Among 9 crystals that contain nickel, one with a maximum zone-centre phonon frequency without LO shift of 370 cm⁻¹, within 20 cm⁻¹, is sought. Candidates are calculated one at a time with PET-OMat-S in UPET 0.3.1. For all candidates, the mean atomic mass is known in advance:

| candidate | mean atomic mass (u) |
|---|---|
| VNiIr2Si4 (P4/mmm) | 75.80 |
| CoNiCu (Imm2) | 60.39 |
| Ti2ZnNiO6 (R3) | 31.58 |
| In2Co3Ni3C2 (P-4m2) | 60.65 |
| CrNiC2O6 (R-3) | 23.07 |
| Al8Ni5Cu2Ru (Cmmm) | 46.09 |
| NiCuRu2 (Cm) | 81.09 |
| InNi3AuBi (P3m1) | 116.14 |
| Ni3Ru (Pmmn) | 69.29 |

For crystals that contain nickel, earlier results show that a higher mean atomic mass mostly goes with a lower maximum zone-centre phonon frequency without LO shift, and this guides the choice.

For CoNiCu, the first candidate, the maximum zone-centre phonon frequency without LO shift comes out as 257 cm⁻¹.

This result is too low, so a crystal with a lower mean atomic mass is taken next: Ti2ZnNiO6, with a mean atomic mass of 31.58 u. It gives 676 cm⁻¹.

A straight line through the two latest results suggests a mean atomic mass near 52.62 u. The remaining crystal closest to it is Al8Ni5Cu2Ru (46.09 u), with a result of 380 cm⁻¹.

This crystal is therefore the one sought, found after three runs.